Selecting from crystals that contain gold by maximum zone-centre phonon frequency without LO shift

Aim of this series: pick out, from 13 crystals that contain gold, a crystal with a maximum zone-centre phonon frequency without LO shift of 223 cm⁻¹ within 20 cm⁻¹, calculating one candidate at a time with PET-OMat-S in UPET 0.3.1.

The table gives the known mean atomic mass of every candidate.

| candidate | mean atomic mass (u) |
|---|---|
| YTlAu2 (Heusler) | 171.81 |
| YMgAuSn (F-43m) | 107.22 |
| InAgAu2Sn (P3m1) | 147.07 |
| Mg6CuAu (P4/mmm) | 50.79 |
| AlAuC2N4 (C2/m) | 38.00 |
| AlInAu2O4 (R-3m) | 74.97 |
| YAu (CsCl type) | 142.94 |
| ZnAu2SnSe4 (I-42m) | 111.74 |
| LiAgAuSn (F-43m) | 107.62 |
| ZnNiAuPt (F-43m) | 129.03 |
| Sc2Nb2AgAu (Cm) | 96.76 |
| Cs2Au2Br5Cl (Fmm2) | 109.47 |
| Ni2AuPdSn2 (P4/nmm) | 109.70 |

The next candidate was chosen using earlier results for crystals that contain gold, in which a higher mean atomic mass mostly came with a lower maximum zone-centre phonon frequency without LO shift.

First candidate: Cs2Au2Br5Cl. Its maximum zone-centre phonon frequency without LO shift came out as 289 cm⁻¹. Above target, so the search went to ZnAu2SnSe4, whose mean atomic mass of 111.74 u is higher. Result: 193 cm⁻¹. Since the value was too low, the next candidate needed a lower mean atomic mass. Ni2AuPdSn2, at 109.70 u, was run and gave 210 cm⁻¹. Its result lay within the tolerance, so this was the crystal looked for. The search ended after three runs.